**Matching a required basal-plane Drude plasma energy within crystals that contain tungsten**

For 15 crystals that contain tungsten, the basal-plane Drude plasma energy is computed one by one with PBEsol using the unnamed code, until a value of 6.273 eV within 0.200 eV is found.

The Fermi velocity of each candidate is known from earlier calculations and is listed in the following table.

\begin{tabular}{lr}
\hline
candidate & mean Fermi velocity (×10⁵ m/s) \\
\hline
AgW2 (CdI2 type) & 4.487 \\
NbWC2 (P-6m2) & 3.720 \\
AlWMoC (P3m1) & 3.466 \\
AlIr2W (P4/mmm) & 7.936 \\
Ta2RuW (P4/mmm) & 3.823 \\
W2SiB (P-6m2) & 3.848 \\
WMo2 (P-3m1) & 7.622 \\
W2SiC (P-6m2) & 4.887 \\
HfWC (P3m1) & 2.261 \\
TiTaW2 (P4mm) & 4.405 \\
VWCN (R3m) & 4.608 \\
Ti2AlW (P4/mmm) & 3.883 \\
TiW2 (CdI2 type) & 3.826 \\
TiWN2 (P-6m2) & 2.398 \\
HfWSi (P3m1) & 3.563 \\
\hline
\end{tabular}

Among crystals that contain tungsten, those with a higher Fermi velocity have mostly been found to have a higher basal-plane Drude plasma energy as well. The choice is guided accordingly. A first calculation is made for Ta2RuW, giving 4.356 eV. Since the result is too low, a higher Fermi velocity is required. The candidate VWCN (4.608 ×10⁵ m/s) gives 6.164 eV. The crystal looked for is thus identified, its result matching the target of 6.273 eV.